**A search over biaxial strain in its plane for a chosen film height of CdSnS3 (single layer)**

This search concerned the biaxial strain in its plane needed for CdSnS3 (single layer) to reach a film height of 6.19 Å, within 0.01 Å. The film height was calculated with PBEsol, using GPAW. Runs could be performed only at -0.75, 0, +0.75 and +1.5 %.

At 0 %, the first run gave 6.14 Å. The value lay below the target, but one run did not indicate the direction of change. A second run at +0.75 % gave 6.10 Å. Drawing a straight line through the last two results placed the target near −0.94 %. The closest setting available was −0.75 %, and it gave 6.19 Å. This met the target within the tolerance, which concluded the search.